For BeCu (CsCl type), we look for the share of Be replaced by Zn that brings the density to 7.97 g/cm³, within 0.10 g/cm³. Each run uses PBEsol in VASP. The runs are limited to 0, 33.3, 66.7 and 100 %, and nothing in between.

Our first try is at 100 %, and it comes out at 8.66 g/cm³.

Starting at an end of the range, we get a value that is too high. That leaves one direction to search in. 33.3 % comes next and gives 7.19 g/cm³.

Fitting a straight line to the last two results, we land at roughly 69 %. The closest setting is 66.7 %, and there we get 7.94 g/cm³.

That falls inside the tolerance around the target, and we are done after three runs.